Target: a lattice parameter c of 12.564 Å ± 0.020 Å for ZnSnSb2 (I-42d). Setting varied: pressure. Method: SCAN in VASP. Runs are available only at 0, 1, 2 and 4 GPa.

We begin at 4 GPa and obtain 12.326 Å.

The current value is too low, and pressure usually shortens the lattice parameters. This points to 2 GPa as the next setting. It gives 12.489 Å.

From the last two runs, a straight line places the target at roughly 1.1 GPa, so the nearest available setting, 1 GPa, is run next and gives 12.572 Å.

This is within the tolerance, and the search ends.